**Screening crystals that contain palladium for a target Fermi velocity**

The question was which of 13 crystals that contain palladium had a Fermi velocity of 8.5 ×10⁵ m/s, within 0.3 ×10⁵ m/s. The Fermi velocity was calculated for one candidate at a time with revPBE in GPAW 26.7.0. Structural relaxation had been done beforehand with PBEsol.

The following table gives the known mean atomic mass of each candidate.

```
candidate         mean atomic mass (u)
FePd (P4/mmm)                       81
MnPd (P4/mmm)                       81
InPd (R-3m)                        111
HgPd (P4/mmm)                      154
ZnPd (P4/mmm)                       86
Pd2Pt (P-3m1)                      136
NiPd (P-3m1)                        83
FeCoNiPd (Pmmm)                     70
Fe3Pd (P-6m2)                       68
Ni3Pd (P-6m2)                       71
FePd3 (P4/mmm)                      94
Co3Pd (P-6m2)                       71
FePd (CsCl type)                    81
```

Earlier results for crystals that contain palladium showed that those with a higher mean atomic mass mostly had a higher Fermi velocity, and this guided the choice of candidates. For the first candidate, FePd (P4/mmm), the result was 4.8 ×10⁵ m/s. The value lay below the target, so InPd, with a higher mean atomic mass (111 u), followed. It gave 8.4 ×10⁵ m/s. The crystal therefore met the requirement, and the search stopped here.